Searching crystals that contain gallium for a target density of states near the Fermi level

One candidate at a time, PBE+D2 calculations in Quantum ESPRESSO give the density of states near the Fermi level of 8 crystals that contain gallium, until one reaches 0.34 states/eV per atom within 0.03 states/eV per atom. All structures were taken after a relaxation with PBEsol. The candidates and their known mean atomic masses are as follows.

```
candidate    structure  mean atomic mass (u)
GaBSbN            P3m1                    54
Ga2AsN             R3m                    57
GaFe3C           Pm-3m                    50
ScNbGa2         P4/mmm                    69
Al2GaInSe6       P-3m1                    71
GaNi3       Cu3Au type                    61
Ga2PN              R3m                    46
GaBSbP             R3m                    58
```

Among crystals that contain gallium, a higher mean atomic mass has mostly gone with a higher density of states near the Fermi level in earlier results, and the search uses this. For Ga2AsN, calculated first, the result is 0.14 states/eV per atom. Since the value falls short of the target, GaNi3 follows, with a higher mean atomic mass of 61 u. It yields 0.93 states/eV per atom. A straight line through the last two results puts the target at a mean atomic mass of about 58 u. Of the remaining candidates, GaBSbP comes nearest, with 58 u, and it gives 0.32 states/eV per atom. Its value matches the target of 0.34 states/eV per atom within the tolerance, so this is the crystal the search looked for.